Which strain along [0001] under uniaxial stress gives Al2GaB2N5 (R3m) a mean nearest-neighbour distance of 1.7065 Å? A deviation of up to 0.0010 Å is accepted. The mean nearest-neighbour distance is calculated with PBE in VASP. The choice of setting is limited to -3.6, -2.4, -1.2 and 0 %.

A first calculation at 0 % gives 1.7134 Å. Current value: too high. Because stretching a crystal usually moves its atoms apart, we move to -2.4 %. Result: 1.6998 Å. By a linear estimate, the target lies at about -1.2 %. The closest available setting is -1.2 %, and it gives 1.7065 Å. That is within the tolerance, so no further run is needed. Total: three runs.

Below is every run so far, listed in order of execution.

```
strain (%)  mean nearest-neighbour distance (Å)
0                                        1.7134
-2.4                                     1.6998
-1.2                                     1.7065
```